### Searching point defects in crystals that contain lithium for a chosen substitution energy

One by one, 16 point defects in crystals that contain lithium are calculated with r2SCAN in the unnamed code, with the goal of finding a substitution energy of 1.9 eV within 0.2 eV.

Each candidate's change in volume per atom is known from earlier calculations. These values are shown below.

| candidate | crystal structure | defect | change in volume (%) |
|---|---|---|---|
| Li2MnCoP2 | P-4m2 | Zn-doped, cell of 48 atoms | 0.60 |
| LiCl | rock salt | Mg-doped, cell of 54 atoms | 2.58 |
| LiAuTe | Fddd | Mg-doped, cell of 24 atoms | −3.05 |
| Ca3LiMgB3N6 | R-3m | C-doped, cell of 28 atoms | 1.40 |
| LiOsO3 | R-3c | In-doped, cell of 40 atoms | 2.63 |
| Li4TiNb3 | R-3m | Mn-doped, −1% biaxial strain in the (111) plane, cell of 32 atoms | −0.10 |
| Li3AsO4 | Pmn2_1 | Cl-doped, cell of 32 atoms | 5.93 |
| Sr3LiSbO6 | R-3c | Zn-doped, cell of 44 atoms | 1.49 |
| CaLiSn | P-6m2 | Ni-doped, cell of 36 atoms | −1.11 |
| Li2CdGeSe4 | I-42m | Zn-doped, cell of 40 atoms | −1.24 |
| Li6BrClO2 | P4/mmm | Mg-doped, cell of 30 atoms | 4.80 |
| Li7Mg | P-6m2 | Zn-doped, cell of 48 atoms | −2.18 |
| LiNi2P2 | I4/mmm | Mg-doped, cell of 25 atoms | 0.62 |
| LiAsSe2 | C2/m | Si-doped, cell of 32 atoms | −1.60 |
| Li4Co3OF8 | Cm | Mn-doped, cell of 48 atoms | 0.02 |
| LiRh2Si2 | P4/mbm | Sb-doped, cell of 30 atoms | 2.88 |

Earlier results give a useful pointer here: among point defects in crystals that contain lithium, those with a larger change in volume per atom tend, in most cases, to have a higher substitution energy as well.

A first calculation on Zn-doped Li7Mg yields −0.1 eV.

That falls short of the target, which points to a larger change in volume per atom. The next candidate is Zn-doped Li2MnCoP2 (0.60 %), and it yields 1.0 eV.

Fitting a straight line to the last two results places the target at a change in volume per atom of about 2.87 %. Among those left, Sb-doped LiRh2Si2 with 2.88 % comes closest, and the calculation returns 2.0 eV.

Since this result falls within the tolerance, this is the crystal that was sought, found after three runs.